Our goal is a crystal with a net spin moment per atom of 1.722 μB, within 0.030 μB, chosen from 10 crystals of space group P4/mmm that contain lead. The calculations use PBE in GPAW, and we run them for one candidate at a time.

The table below lists the density of states near the Fermi level of each candidate, known from earlier calculations.

| candidate | DOS within 0.2 eV of the Fermi level (states/eV per atom) |
|---|---|
| BaRu2PbO6 | 0.56 |
| Mn6GePb | 0.98 |
| TaFePb2O6 | 0.26 |
| Mn6GaPbC2 | 0.73 |
| TiMnPb2O6 | 0.14 |
| NbFePb2O6 | 0.26 |
| FePbO2 | 0.57 |
| RuSnPb2O6 | 0.34 |
| TiCrPb2O6 | 0.31 |
| NbRuPb2O6 | 0.28 |

When we choose among the candidates, a pattern from earlier results helps. In crystals of space group P4/mmm that contain lead, those with a higher density of states near the Fermi level mostly also have a larger net spin moment per atom.

1. To begin, we calculate RuSnPb2O6 and obtain a net spin moment per atom of 0.154 μB.
2. Since the value is too low, a crystal with a higher density of states near the Fermi level is chosen next. This is Mn6GePb, with 0.98 states/eV per atom, and it gives 1.739 μB.

This lies close enough to 1.722 μB, so the search ends with this crystal after two runs.